Take ZrAl3 (I4/mmm). Which pressure gives it a density of 4.35 g/cm³, to within 0.01 g/cm³? We'll find out by running r2SCAN in GPAW. We can't pick any setting we like. We can run at 0, 2, 4, 6 and 8 GPa, and only there.

Start with 0 GPa. It comes out at 4.15 g/cm³. Our value is too low. Because pressure raises the density, the next step is 4 GPa. It gives 4.29 g/cm³. A linear estimate from the last two runs says about 5.7 GPa. Closest available is 6 GPa. It gives 4.36 g/cm³. This one is within the tolerance. So we are finished. It took three runs.

To sum up, here are all the runs in the order we made them.

| pressure (GPa) | density (g/cm³) |
|---|---|
| 0 | 4.15 |
| 4 | 4.29 |
| 6 | 4.36 |